Aim: find among 9 crystals of two elements one whose density is 3.28 g/cm³, within 0.20 g/cm³. Candidates are run one by one with rVV10 in Quantum ESPRESSO. The mean atomic mass of every candidate is already known and is listed below.

```json
[
  {"candidate": "InN", "structure": "zinc blende", "mean atomic mass (u)": 64},
  {"candidate": "PbO", "structure": "Pbcm", "mean atomic mass (u)": 112},
  {"candidate": "PtS2", "structure": "CdI2 type", "mean atomic mass (u)": 86},
  {"candidate": "PbSe", "structure": "NiAs type", "mean atomic mass (u)": 143},
  {"candidate": "Li3Sb", "structure": "Fm-3m", "mean atomic mass (u)": 36},
  {"candidate": "SnS", "structure": "Pnma", "mean atomic mass (u)": 75},
  {"candidate": "GeS", "structure": "rock salt", "mean atomic mass (u)": 52},
  {"candidate": "MoS2", "structure": "R3m", "mean atomic mass (u)": 53},
  {"candidate": "ZnAu", "structure": "CsCl type", "mean atomic mass (u)": 131}
]
```

Previous results suggest that, for crystals of two elements, the density is mostly higher where the mean atomic mass is higher. Candidates are picked with this in mind.

We begin with PbO. Its density is calculated as 9.33 g/cm³. Above target, hence a candidate with a lower mean atomic mass: Li3Sb, with 36 u, giving 3.33 g/cm³. This crystal is the one sought, and the search ends.